Among 11 crystals that contain magnesium, one with an elastic constant C12 of 75.0 GPa is sought. The tolerance is 3.0 GPa. Candidates are calculated one after another with PET-OMat-S in UPET 0.3.1. The table shows the volume per atom for each candidate. These values were obtained in earlier calculations.

| candidate | structure | volume per atom (Å³) |
|---|---|---|
| MgCd2CuS4 | P3m1 | 23.2 |
| MgFeO2 | R-3m | 10.1 |
| Ca2MgNiO6 | P4/mmm | 11.6 |
| Mg4SnSe3S2 | R-3m | 21.1 |
| MgCd4Hg3Se4S4 | P3m1 | 27.9 |
| MgGa2Se4 | I-42m | 26.1 |
| Mg2BiSbN4 | I-4m2 | 12.7 |
| KMgSb | P4/nmm | 32.6 |
| Mg3CdO4 | P3m1 | 13.4 |
| Y4MgScRh2 | R-3m | 23.3 |
| MgPb2SeS2 | P-3m1 | 24.7 |

Among crystals that contain magnesium, a larger volume per atom mostly goes with a lower elastic constant C12. The search uses this to pick candidates. The first run is for MgGa2Se4. It gives 37.3 GPa. This is below the target. The next crystal is Mg3CdO4, whose volume per atom of 13.4 Å³ is smaller. It gives 76.5 GPa. The result matches the target of 75.0 GPa within the tolerance. The search ends with this crystal.